At which pressure does the lattice parameter a of LiInPCl (R3m) reach 3.81 Å, within 0.01 Å? We answered this with calculations using PBE+D3(BJ) in VASP. Calculations are available only at 0, 2, 4 and 8 GPa, so the answer is limited to these settings.

The search began at 0 GPa, where the value is 4.03 Å. The value so far is too high, and since pressure usually shortens the lattice parameters, the next run moved to 4 GPa, which gave 3.88 Å.

That step went the right way but not far enough, so we moved further to 8 GPa, which gives 3.80 Å. That is close enough to the target, 3.81 Å, and the search stops here after three runs. By interpolation between the runs, 3.81 Å itself corresponds to about 7.50 GPa.